**Finding the biaxial strain in the (001) plane that gives NiPtGe2 (Pmn2_1) a chosen volume per atom**

At what biaxial strain in the (001) plane does the volume per atom of NiPtGe2 (Pmn2_1) come to 15.47 Å³, give or take 0.01 Å³? This search answers the question with PET-OMat-S calculations run in UPET. Runs are available at -1, -0.5, 0, +0.5 and +1 % and at no other settings.

We begin at -0.5 % and obtain 15.42 Å³. The value obtained so far is too low. Since stretching a crystal usually gives it more volume, the next run uses +0.5 %, which gives 15.51 Å³. Drawing a straight line through the last two points puts the target near +0.06 %. We run the closest available setting, 0 %, and obtain 15.47 Å³. This is within the tolerance, so the search is complete.